## Matching a wanted transverse speed of sound with one of the crystals of space group I4_1md

Here the search runs over crystals, not settings: 12 crystals of space group I4_1md, each calculated in turn with MACE-MPA-0 in MACE, until one has a transverse speed of sound of 3.64 km/s within 0.09 km/s. The table below lists the volume per atom of every candidate, taken from earlier calculations.

\begin{tabular}{lr}
\hline
candidate & volume per atom (Å³) \\
\hline
TiSiO4 & 9.31 \\
LaTiSi & 23.95 \\
NbN & 11.00 \\
NbS & 15.52 \\
Ba2Te3 & 40.31 \\
VS & 12.99 \\
LaMgSi & 25.41 \\
VGeS4 & 18.86 \\
ScTaO4 & 12.21 \\
IrSnO4 & 11.94 \\
IrWO4 & 11.65 \\
NbAs & 17.46 \\
\hline
\end{tabular}

Earlier results for crystals of space group I4_1md show that those with a larger volume per atom mostly have a lower transverse speed of sound. We use this to guide the choice. We start with LaMgSi. Its transverse speed of sound comes out as 2.79 km/s. The result is below the target, so we move to a smaller volume per atom. The crystal VGeS4, at 18.86 Å³, gives 2.67 km/s. Against the rule of thumb, VGeS4 took us away from the target. The volume per atom alone does not decide the result, so the search goes on. Since the value is too low, the next candidate has a smaller volume per atom: NbN with 11.00 Å³, giving 4.48 km/s. Draw a straight line through the last two results: it reaches the target at a volume per atom of about 14.65 Å³. Among those left, NbS with 15.52 Å³ is nearest. Its result is 3.62 km/s. That meets the target: NbS gives 3.62 km/s. The search took four runs.